The question is at which pressure the lattice parameter c of Fe2Si (P6_3/mmc) reaches 4.8022 Å, within 0.0020 Å. I answer it with PBEsol calculations in GPAW. The set of settings I can compute is fixed to 0, 1.5, 3 and 6 GPa, and no other setting can be checked.

My first calculation is at 0 GPa, with a result of 4.8269 Å. The last run left the value too high. Given that pressure usually shortens the lattice parameters, the next setting should be 1.5 GPa. With it I get 4.8146 Å. The linear estimate from the last two runs is about 3.0 GPa. The closest setting is 3 GPa. It gives 4.8024 Å. With this the target is met, and I close the search after three runs.

Below, the runs described in this protocol are given in the order in which I made them.

| pressure (GPa) | c (Å) |
|---|---|
| 0 | 4.8269 |
| 1.5 | 4.8146 |
| 3 | 4.8024 |